# A worked search through crystals that contain manganese for a given maximum atomic spin moment

The task is to find which of 11 crystals that contain manganese has a maximum atomic spin moment of 4.3 μB, within 0.1 μB. For this, the maximum atomic spin moment of one candidate after another is calculated with rev-vdW-DF2, using VASP.

The density of states near the Fermi level of each candidate is known from earlier calculations and is listed in the following table.

```
candidate	structure	DOS within 0.2 eV of the Fermi level (states/eV per atom)
MnBeSbCl	Cm	0.173
MnCo3	Cu3Au type	1.434
MnInPCl	R3m	0.642
MnGeSeS	Pm	0.240
TiMnSe2Br2	Pmm2	0.471
Mn2Ge2TeSe3	Pm	0.274
VMnTe4	P-6m2	0.664
MnPTe3	R-3	0.833
Mn2TlS2	I4/mmm	0.796
Mn2AsBr	R3m	0.523
MnGa2GeTe5	P3m1	0.477
```

For crystals that contain manganese, the density of states near the Fermi level and the maximum atomic spin moment have mostly moved in opposite directions in earlier results: a higher density of states near the Fermi level went with a smaller maximum atomic spin moment. The next candidate is chosen on this basis.

First, TiMnSe2Br2 is calculated, and a value of 3.9 μB is found. The value is too low. The next candidate is therefore Mn2Ge2TeSe3, whose density of states near the Fermi level of 0.274 states/eV per atom is lower, and 4.3 μB is found for it. This crystal is therefore the one that was looked for, and the search is complete.